The task is to find, among 11 crystals that contain tungsten, one with a formation energy of −1.4204 eV/atom, to within 0.0800 eV/atom. Each candidate is calculated separately with PBE in VASP.

For each candidate, the mean nearest-neighbour distance is already known from previous calculations:

```
candidate    structure  mean nearest-neighbour distance (Å)
HfWO4             P2_1                               2.0688
Co3Ni3WMo         P3m1                               2.5109
Zr2Hf2TiWN6         C2                               2.2092
Li2Cu2WS4        I-42m                               2.3473
Hf2WMoSi8         C222                               2.5502
TiWO5             I4mm                               1.8612
WP2               C2/m                               2.3959
Hf2WC3          I4/mmm                               2.2274
RuWO5             Pmma                               1.9105
HfTi2WSi4           Pm                               2.4993
Al7Pt3WMo         P312                               2.6925
```

Earlier data on crystals that contain tungsten show a tendency that helps here. Those with a larger mean nearest-neighbour distance mostly also have a higher formation energy, and the next candidate is chosen accordingly.

1. We begin with RuWO5. Its formation energy comes out as −1.5796 eV/atom.
2. Because this is too low, we try HfWO4, which has a larger mean nearest-neighbour distance (2.0688 Å), and obtain −2.5192 eV/atom.
3. Contrary to the rule of thumb, HfWO4 takes the value further from the target. Clearly the mean nearest-neighbour distance is not the only factor, and we go on. Since the result lies below the target, we turn to a crystal with a larger mean nearest-neighbour distance. This is Li2Cu2WS4, at 2.3473 Å, and it gives −0.4406 eV/atom.
4. A linear estimate from the last two results places the target near a mean nearest-neighbour distance of 2.2160 Å. The closest remaining candidate is Zr2Hf2TiWN6, at 2.2092 Å. It gives −1.4424 eV/atom.

This is close enough to −1.4204 eV/atom, so this crystal is the answer to the search.